# Tuning of the in-plane stress of In2Au (antifluorite) by biaxial strain in the (001) plane

The biaxial strain in the (001) plane at which the in-plane stress of In2Au (antifluorite) reaches 0.63 GPa within 0.10 GPa is sought. It is determined by PBEsol+D3(BJ) calculations with VASP. Runs are restricted to -1, -0.5, +0.5 and +1 %, and no other settings can be used.

At -0.5 %, a value of -0.58 GPa is obtained. It is known that more stretching needs more tensile stress. With the current value too low, +0.5 % was therefore chosen next, and 0.60 GPa was obtained. Since the target is reached within the tolerance, the search is complete.